Determination of the biaxial strain in the (0001) plane that gave Al2AsP (P3m1) the wanted elastic constant C13

For Al2AsP (P3m1), the biaxial strain in the (0001) plane was sought at which the elastic constant C13 equalled 34.14 GPa to within 0.80 GPa. All runs used PBEsol in Quantum ESPRESSO. Only the settings 0, +1.2, +2.4 and +3.6 % were available for runs.

The search started at 0 %, which gave 40.64 GPa. The search started from an end setting, where the value was found to be too high. This left settings on one side only. +1.2 % followed and yielded 36.49 GPa. The last two runs, joined by a straight line, indicated about +1.9 %. At +2.4 %, the closest available, the result was 32.60 GPa. Although 34.14 GPa fell between the results for +1.2 % and +2.4 %, neither was within the tolerance, and these two settings were adjacent. The closest run was +2.4 %, which gave 32.60 GPa. By linear interpolation, the target corresponded to about +1.9 %.